**Search of crystals that contain iodine for a wanted Fermi velocity**

Among 12 crystals that contain iodine, one with a Fermi velocity of 3.32 ×10⁵ m/s, within 0.20 ×10⁵ m/s, was to be found. Candidates were calculated one at a time with r2SCAN in VASP 6.6.1. Before these calculations, the structures were relaxed with PBEsol. The mean atomic mass is already known for every candidate and is listed below:

| candidate | structure | mean atomic mass (u) |
|---|---|---|
| NiAgPI | R3m | 81.11 |
| Ni2PI | R-3m | 68.81 |
| Mn2PI | P3m1 | 66.94 |
| Co2PI | R-3m | 68.94 |
| AgAsPI | Pmm2 | 85.17 |
| InAgPI | R3m | 95.14 |
| Co2AsI | P-6m2 | 79.92 |
| NaTiIN | R3m | 52.94 |
| RbI3 | I4/mmm | 116.54 |
| Hg2BiI | P3m1 | 184.26 |
| FeNiSbI | P3m1 | 90.80 |
| Hg2SbI | P3m1 | 162.46 |

Among crystals that contain iodine, earlier results indicate that the Fermi velocity is mostly higher where the mean atomic mass is higher. This served as a guide in the search.

The search was started with AgAsPI, which gave 7.40 ×10⁵ m/s. To bring the result down, NaTiIN was taken next, as its mean atomic mass of 52.94 u is lower. It gave 2.48 ×10⁵ m/s. A linear estimate from the last two results places the target at a mean atomic mass of about 58.44 u. The nearest remaining candidate is Mn2PI, at 66.94 u, which gave 1.87 ×10⁵ m/s. The rule of thumb did not hold for Mn2PI: its result lies further from the target. So more than the mean atomic mass counts, and further candidates were calculated. To bring the result up, Co2AsI was taken next, as its mean atomic mass of 79.92 u is higher. It gave 3.21 ×10⁵ m/s. This lies within the tolerance, and the search was stopped after four runs, with this crystal as the result.